# Searching crystals that contain sodium for a given electronic permittivity

Using PBEsol in VASP 6.6.1, I calculate the electronic permittivity of 10 crystals that contain sodium one by one until one comes to 2.57, within 0.10.

Before starting, I list the minimum direct gap of the candidates, which earlier calculations have already provided.

```json
[
  {"candidate": "BaNaF3 (cubic perovskite)", "minimum direct gap (eV)": 6.1},
  {"candidate": "Na2PtF6 (P-3m1)", "minimum direct gap (eV)": 2.4},
  {"candidate": "Na3AsS4 (I-43m)", "minimum direct gap (eV)": 1.4},
  {"candidate": "Na2LiN3O6 (Imm2)", "minimum direct gap (eV)": 2.3},
  {"candidate": "Cs2NaYCl6 (Fm-3m)", "minimum direct gap (eV)": 5.0},
  {"candidate": "Na3SbS4 (I-43m)", "minimum direct gap (eV)": 1.8},
  {"candidate": "Na3TaS4 (P-43m)", "minimum direct gap (eV)": 3.4},
  {"candidate": "NaLi2F3 (Immm)", "minimum direct gap (eV)": 7.5},
  {"candidate": "NaLaMoO5 (P4/nmm)", "minimum direct gap (eV)": 3.1},
  {"candidate": "Na3CaLaSe4 (P-43m)", "minimum direct gap (eV)": 2.6}
]
```

Among crystals that contain sodium, earlier results show that a larger minimum direct gap mostly comes with a lower electronic permittivity. So I use the minimum direct gap to decide which candidate to try. My first calculation is for Na3AsS4, which gives 4.82. Since the value is too high, I move to Cs2NaYCl6, whose minimum direct gap is larger at 5.0 eV. The result is 2.85. I draw a straight line through the last two points and read off a minimum direct gap of about 5.5 eV. Among those left, BaNaF3 (6.1 eV) is nearest, and I get 2.51. This is the crystal I was looking for, so the search ends after three runs.